### Search over biaxial strain in the (010) plane for a target volume per atom of TaNbCN (Pmm2)

I searched for the biaxial strain in the (010) plane that gave TaNbCN (Pmm2) a volume per atom of 11.131 Å³ within 0.030 Å³, calculating each setting with PBE in VASP. I was limited to runs at -1.2, 0, +1.2 and +2.4 %, so no intermediate settings were tried.

The first run, at +1.2 %, gave 11.537 Å³. Since stretching a crystal usually gives it more volume and the current value was too high, the next run went to −1.2 %. That run gave 11.146 Å³. Since that was close enough to 11.131 Å³, no further runs were needed.